### Thickness of a film with (100) faces required for a target mean nearest-neighbour distance in BaLi2GeS4 (I-42m)

This search looks for the thickness of a film with (100) faces that gives BaLi2GeS4 (I-42m) a mean nearest-neighbour distance of 2.4149 Å, with a tolerance of 0.0010 Å. All runs use PBE in the unnamed plane-wave code. Runs are available only at 6.7, 10, 13.4 and 16.7 Å.

The first run, at 10 Å, gives 2.4087 Å.

This is too low, and one run does not show which way to go. A second run at 13.4 Å gives 2.4123 Å.

The last step went the right way but not far enough, so the next run is at 16.7 Å. It gives 2.4153 Å.

The target of 2.4149 Å is met within the tolerance, and the search is complete.

The runs described above are collected below in chronological order.

| thickness (Å) | mean nearest-neighbour distance (Å) |
|---|---|
| 10 | 2.4087 |
| 13.4 | 2.4123 |
| 16.7 | 2.4153 |